The aim of this numerical experiment is to find, among 11 point defects in crystals that contain osmium, one whose change in volume per atom is 1.071 % within 0.100 %. The change in volume per atom is calculated with PET-OMAD-S in UPET 0.3.1, one candidate at a time. For each candidate, the distance to the site's neighbours is already known from previous calculations, as the table shows.

```
candidate  crystal structure                      defect  mean distance to neighbours (Å)
Li2NbOsO6                 R3  Pt-doped, cell of 40 atoms                           2.0409
Os2Si3                  Pbcn  Ge-doped, cell of 40 atoms                           2.6636
LiOsO3                  R-3c  Bi-doped, cell of 40 atoms                           2.2169
AgOsS3                   R3c  Ir-doped, cell of 30 atoms                           2.3906
LuOs2               P6_3/mmc                    8.33% Ta                           3.0607
LaOs4As12               Im-3   P-doped, cell of 34 atoms                           2.4331
LuOs3B2               P6/mmm  Pt-doped, cell of 36 atoms                           2.2140
YOs2                P6_3/mmc                    8.33% Sc                           3.1036
V6OsGe                  Pm-3  As-doped, cell of 32 atoms                           2.6314
Li2PtOsO6                R-3  Nb-doped, cell of 40 atoms                           1.9579
CuOsO3                  R-3c  Au-doped, cell of 40 atoms                           2.1098
```

For point defects in crystals that contain osmium, earlier results indicate that a larger distance to the site's neighbours mostly comes with a smaller change in volume per atom, so the next candidate is picked accordingly.

We begin with LuOs2 with 8.33% Ta, and the calculation gives -0.717 %. To raise the value toward the target, a crystal with a smaller distance to the site's neighbours is chosen next: P-doped LaOs4As12, at 2.4331 Å, which gives -0.640 %. The result is below the target, so we continue with Nb-doped Li2PtOsO6, a candidate with a smaller distance to the site's neighbours (1.9579 Å), and obtain 1.060 %. This lies within the tolerance around the target of 1.071 %, so this crystal is the one sought, found after three runs.